Matching a wanted minimum direct gap among crystals of four elements

Can one of 10 crystals of four elements reach a minimum direct gap of 1.4 eV? A match within 0.2 eV counts. We test candidates one after another with r2SCAN, run in VASP. A separate method, HSE06+D3, was used earlier to relax the crystal structures.

We already know the mean atomic mass of all candidates. Here it is.

| candidate | structure | mean atomic mass (u) |
|---|---|---|
| Bi3SbTe4Se2 | Pm | 141.70 |
| Bi6Te3Se4S2 | P-1 | 134.45 |
| H3C4S3N | P2_1/c | 14.66 |
| H4SeCN2 | P-42_1m | 15.38 |
| Bi6Te3Se4S2 | Cm | 134.45 |
| SiH9C3Cl | P2_1/m | 7.76 |
| H4SeCN2 | Pmc2_1 | 15.38 |
| H4CSN2 | P-42_1m | 9.51 |
| Hf2TiSe5S | P3m1 | 92.42 |
| H4CN2O | P-42_1m | 7.51 |

Among crystals of four elements, a higher mean atomic mass mostly goes with a smaller minimum direct gap, according to earlier results. The search uses this to pick the next candidate.

SiH9C3Cl comes first. It gives 6.4 eV. To bring the value down, we need a higher mean atomic mass. Bi3SbTe4Se2 has 141.70 u and gives 0.4 eV. Too low. Bi6Te3Se4S2 (P-1) has a lower mean atomic mass, namely 134.45 u, so it comes next. It gives 1.3 eV. So the search has found its crystal. It took three runs.